# PdH12C12N2Cl4 (P-1): adjusting biaxial strain in the (001) plane to reach a set strain normal to the plane

This search aimed to find the biaxial strain in the (001) plane that brings the strain normal to the plane of PdH12C12N2Cl4 (P-1) to 0.652 %, within 0.100 %. All runs used rVV10 in the unnamed code. Runs were only possible at -1, -0.5, +0.5 and +1 %.

The search began at +0.5 %. The result was -1.503 %. Because a crystal that is stretched in a plane usually gets thinner across it and the last result was too low, the next setting followed directly: -0.5 %. Its run gave 0.007 %.

A linear estimate from the last two runs gave about -0.93 %. At -1 %, the nearest available setting, the result was 0.707 %. This was within the tolerance, so the search ended after three runs.

The runs described above are collected in the following table, in the order they were made.

```
strain (%)  normal strain (%)
0.5                    -1.503
-0.5                    0.007
-1                      0.707
```